# Finding a wanted substitution energy among potassium-doped crystals

We search 13 potassium-doped crystals for one with a substitution energy of 3.139 eV, within 0.100 eV. Each candidate is calculated in turn with MACE-MPA-0 in MACE 0.3.16.

Here are the changes in volume per atom of the candidates, from calculations done before.

```json
[
  {"candidate": "BaSr", "crystal structure": "CsCl type", "defect": "K-doped, cell of 32 atoms", "change in volume (%)": 0.4},
  {"candidate": "RbScCdN2", "crystal structure": "P-4m2", "defect": "K-doped, cell of 30 atoms", "change in volume (%)": -0.8},
  {"candidate": "BaPd5", "crystal structure": "P6/mmm", "defect": "K-doped, cell of 36 atoms", "change in volume (%)": -0.6},
  {"candidate": "CsOs2O6", "crystal structure": "Fd-3m", "defect": "K-doped, cell of 36 atoms", "change in volume (%)": -0.6},
  {"candidate": "CsO2", "crystal structure": "I4/mmm", "defect": "K-doped, cell of 24 atoms", "change in volume (%)": -3.1},
  {"candidate": "SrRuO3", "crystal structure": "Imma", "defect": "K-doped, cell of 30 atoms", "change in volume (%)": -0.4},
  {"candidate": "BaPbSeS", "crystal structure": "R3m", "defect": "K-doped, cell of 28 atoms", "change in volume (%)": -0.3},
  {"candidate": "SrTl", "crystal structure": "P4/mmm", "defect": "K-doped, +2.4% biaxial strain in the (001) plane, cell of 32 atoms", "change in volume (%)": 0.3},
  {"candidate": "SrTiO3", "crystal structure": "I4/mcm", "defect": "K-doped, cell of 40 atoms", "change in volume (%)": 5.9},
  {"candidate": "Rb3CuO2", "crystal structure": "P2_1/c", "defect": "K-doped, cell of 24 atoms", "change in volume (%)": -0.7},
  {"candidate": "Ba3P", "crystal structure": "P6_3/mcm", "defect": "K-doped, cell of 24 atoms", "change in volume (%)": 0.2},
  {"candidate": "BaSrCa2Sn2", "crystal structure": "Pmn2_1", "defect": "K-doped, cell of 24 atoms", "change in volume (%)": 1.8},
  {"candidate": "RbH", "crystal structure": "rock salt", "defect": "K-doped, cell of 54 atoms", "change in volume (%)": -0.6}
]
```

Earlier results for potassium-doped crystals show that those with a larger change in volume per atom mostly have a higher substitution energy. This guides the choice of candidates.

Our first choice is K-doped Rb3CuO2, with a result of -0.074 eV.

The result is below the target. Next is K-doped BaSrCa2Sn2, with a larger change in volume per atom of 1.8 %, which gives 1.202 eV.

A linear estimate from the last two results places the target near a change in volume per atom of 5.6 %. The closest remaining candidate is K-doped SrTiO3, with 5.9 %. It gives 12.216 eV.

We did not find the crystal we were looking for. The results and the guiding rule narrow the change in volume per atom down to the range from 1.8 % to 5.9 %, yet no untried candidate on our list sits inside it. Of everything computed, K-doped BaSrCa2Sn2's value of 1.202 eV came closest.